Using PBEsol in VASP, we determine at which biaxial strain in the (001) plane the volume per atom of PbSe (rock salt) comes to 27.97 Å³, within 0.06 Å³. The runs were limited to -2.4, -1.6, -0.8 and 0 %, and any answer has to be chosen from among these settings.

A first calculation at 0 % yields 28.42 Å³. The value so far is too high. Since stretching a crystal usually gives it more volume, the next setting to try is -1.6 %, which gives 27.59 Å³.

A linear estimate from the last two results puts the target near -0.87 %. We run the closest available setting, -0.8 %, and obtain 28.01 Å³. That result is close enough to the target of 27.97 Å³, and no further runs are needed.